The target for Zr3Al (Cu3Au type) is a Fermi velocity of 3.87 ×10⁵ m/s, within 0.02 ×10⁵ m/s. The setting to find is the pressure, and LDA calculations in CP2K are used for it. Only a fixed set of settings can be run here: 0, 2, 4, 6 and 8 GPa.

The first run, at 0 GPa, gives 3.61 ×10⁵ m/s. We started at the end of the range, and the result came out too low. That leaves settings on one side only. Next is 2 GPa, which gives 3.70 ×10⁵ m/s.

A straight line through the last two runs reaches the target at about 5.8 GPa. The nearest available setting is 6 GPa, which gives 3.86 ×10⁵ m/s. That is within the tolerance, so the search stops here.